At what pressure does InAs (zinc blende) reach a mean nearest-neighbour distance of 2.607 Å, to within 0.004 Å? I run PBEsol calculations in Quantum ESPRESSO 7.5 to answer that. I can run the calculations at 0, 1.5, 3 and 4.5 GPa and at no other settings.

The first result, at 4.5 GPa, is 2.577 Å.

So far the value comes out too low. I choose 3 GPa next because pressure usually brings the atoms closer together, and it gives 2.595 Å.

From the last two runs, a linear estimate gives about 2.0 GPa. The nearest available setting is 1.5 GPa, and there I get 2.614 Å.

Although 2.607 Å falls between the results for the neighbouring settings 1.5 GPa and 3 GPa, neither of them comes within the tolerance, so the search ends without a match. Of the two, 1.5 GPa comes closest with 2.614 Å, and interpolating linearly between them puts the target near 2.1 GPa.